Calculations with PBEsol in ABINIT are used to find the share of Ga replaced by B at which GaP (zinc blende) attains a mean nearest-neighbour distance of 2.1122 Å, to within 0.0200 Å. Calculations are available only at the settings 0, 25, 50, 75 and 100 %.

A first calculation at 25 % yields 2.1553 Å. This value is too high, and a single run does not show which direction to take, so a second run is made at 75 %. It gives 2.0443 Å. Following a straight line through the two latest results leads to about 44 %. The nearest setting, 50 %, produces 2.1056 Å. This satisfies the tolerance, which concludes the search.

The following table gives all runs in the order in which they were carried out.

| share replaced (%) | mean nearest-neighbour distance (Å) |
|---|---|
| 25 | 2.1553 |
| 75 | 2.0443 |
| 50 | 2.1056 |